The aim is to find the biaxial strain in the (110) plane that brings the mean nearest-neighbour distance of In3SbP2 (I-4m2) to 2.6189 Å, within 0.0008 Å. We answer this with WC in SIESTA 5.4.2. The available settings are limited to -1.5, -1, -0.5 and 0 %.

We start at 0 % and obtain 2.6239 Å. So far the result is too high. From physics, stretching a crystal usually moves its atoms apart. This points to -0.5 %, and the run gives 2.6206 Å. A further step in the same direction, to -1 %, gives 2.6167 Å. No setting meets the tolerance. The target of 2.6189 Å lies between the results for -1 % and -0.5 %, which are neighbouring settings, but neither result falls within the tolerance. The closer of the two is -0.5 %, with 2.6206 Å. A linear interpolation between the two results reaches the target at about -0.72 %.